This search aimed to find the pressure that brings the lattice parameter a of ZnSb (Pbca) to 5.978 Å, within 0.009 Å. All runs used LDA in SIESTA 5.4.2. The possible settings were 0, 2, 4, 6 and 8 GPa, and runs were restricted to these.

Starting at 0 GPa, we obtained 6.081 Å. Because pressure usually shortens the lattice parameters and the last result was too high, the next setting followed directly: 2 GPa. Its run gave 6.024 Å.

A straight line through the last two runs reached the target at about 3.6 GPa. The nearest available setting was 4 GPa, which gave 5.976 Å. With that, the target was met and the search was closed.